Goal: one of 14 crystals that contain oxygen with a maximum atomic spin moment of 0.872 μB, within 0.100 μB. Candidates are calculated singly with PBEsol+U in VASP 6.6.1. The crystal structures used here had been relaxed beforehand with PBEsol. The density of states near the Fermi level of each candidate is known from earlier calculations and is listed below.

| candidate | DOS within 0.2 eV of the Fermi level (states/eV per atom) |
|---|---|
| VFeO4 (Cmmm) | 0.09 |
| Sr2TiVO6 (P4/mmm) | 0.20 |
| SrCoO3 (cubic perovskite) | 0.55 |
| RuBiO3 (cubic perovskite) | 0.72 |
| Ba2NbFeO6 (P4/mmm) | 0.04 |
| TiVO4 (I-4m2) | 0.52 |
| La2CrNiO6 (R-3) | 0.50 |
| FeHgPb2O4 (P4/mmm) | 0.07 |
| La2VNiO6 (P4/mmm) | 0.23 |
| TiRuO4 (Cmmm) | 0.56 |
| VO2 (rutile) | 0.50 |
| Sr2NbRuO6 (P4/mmm) | 0.28 |
| CoPdTeO (R3m) | 0.47 |
| V2CdSnO6 (R3) | 0.50 |

In earlier results for crystals that contain oxygen, the maximum atomic spin moment mostly went down when the density of states near the Fermi level went up. This guides the search.

My first run is for VFeO4, and the result is 4.096 μB.

The result is above the target. Next is TiRuO4, with a higher density of states near the Fermi level of 0.56 states/eV per atom, which gives 0.803 μB.

This crystal meets the target, and I end the search.